Calculations with PBE in the unnamed code seek the pressure at which the volume per atom of ZnO (wurtzite) equals 12.43 Å³, within 0.04 Å³. Calculations are available only at -2, -1, 0, 0.9, 2.1, 4.5, 9 and 22.5 GPa.

A first calculation at 4.5 GPa yields 11.93 Å³. The result so far was too low. Since pressure lowers the volume per atom, the next run used 2.1 GPa. It gave 12.13 Å³. The last run came closer without reaching the target. The search continues to 0.9 GPa. This yields 12.24 Å³. By a linear estimate, the target lies at about −1.17 GPa. The run is made at −1 GPa, the nearest possible setting. It yields 12.42 Å³. This is close enough to the target. The search took four runs in all.